Band gap of Al2Ga2GeO8 (Cm) versus strain along [001] under uniaxial stress: search for a target value

For Al2Ga2GeO8 (Cm), the strain along [001] under uniaxial stress giving a band gap of 3.011 eV (within 0.007 eV) is determined by PBEsol calculations in VASP. Only the settings -2, -1, 0, +1 and +2 % are accessible to the calculations.

A first run at 0 % gives 2.989 eV.

This is too low, and one run does not show which way to go. A second run at −1 % gives 3.024 eV.

The target of 3.011 eV lies between the results for −1 % and 0 %, which are neighbouring settings, yet neither result is within tolerance. The search ends without a match. The nearest result, 3.024 eV, comes from −1 %. Linear interpolation places the target at about −0.6 %.